## Tuning the mean nearest-neighbour distance of CaCu2S2 (P-3m1) by thickness of a film with (11-20) faces

Calculations with r2SCAN+D4, performed in the unnamed plane-wave code, are used to determine the thickness of a film with (11-20) faces at which CaCu2S2 (P-3m1) attains a mean nearest-neighbour distance of 2.389 Å, within 0.004 Å. The admissible settings for a run are limited to 3.8, 7.7, 11.5 and 15.4 Å.

A first calculation at 7.7 Å gives a value of 2.364 Å. The result falls short of the target, but one run does not indicate the direction of change. A second run at 3.8 Å gives 2.324 Å.

The change moved away from the target. A run on the opposite side, at 15.4 Å, gives 2.402 Å. The results at 7.7 Å and 15.4 Å bracket the target. The intermediate setting 11.5 Å gives 2.387 Å. This satisfies the tolerance. In total the search comprised four runs.